Reaching a target minimum direct gap in Ga2AsP (P-4m2) by varying the biaxial strain in the (001) plane

Which biaxial strain in the (001) plane gives Ga2AsP (P-4m2) a minimum direct gap of 0.84 eV, within 0.01 eV? We find out by calculation with PBE in GPAW. Only the settings -3, -2, -1 and 0 % are open to us.

The first run, at 0 %, gives 0.75 eV. The search starts at the edge of the range of settings. That first value is already too low. So every remaining candidate lies on one side. Next comes −2 %. The result is 0.84 eV. The result is close enough to 0.84 eV. The search is complete after two runs.